Which of 12 crystals of three elements has a density of 6.3 g/cm³, within 0.2 g/cm³? To find out, the density is calculated with PBEsol in Quantum ESPRESSO, one candidate at a time. What is known in advance is the mean atomic mass of each candidate, given in the following table.

| candidate | mean atomic mass (u) |
|---|---|
| Ti2SeN2 (Cmc2_1) | 40.54 |
| InAsO4 (P3_121) | 42.29 |
| In3Cu5O4 (C2/m) | 60.52 |
| RbKF2 (P4/mmm) | 40.64 |
| Ti4NbN5 (I4/mmm) | 35.44 |
| SiPbC2 (P-4m2) | 64.83 |
| TiNbSe4 (Cmmm) | 76.11 |
| RuMoN (I-4m2) | 70.34 |
| Ba2AuN (R3m) | 121.41 |
| RbBrO3 (R3m) | 42.67 |
| YCo4Ni (Cmmm) | 63.89 |
| CaCr2O4 (I4_1/amd) | 29.72 |

Among crystals of three elements, a higher mean atomic mass has mostly gone with a higher density in earlier results, and the search uses this to pick candidates. The first candidate is SiPbC2, with a density of 7.8 g/cm³. The result is too high. Aiming lower, we pick a candidate with a lower mean atomic mass, namely RbBrO3 with 42.67 u, and obtain 4.0 g/cm³. The last two results, taken along a straight line, suggest a mean atomic mass of about 56.08 u. Among the remaining candidates, In3Cu5O4 with 60.52 u lies closest. Its result is 6.3 g/cm³. That matches the target of 6.3 g/cm³ within the tolerance, so the search ends with this crystal.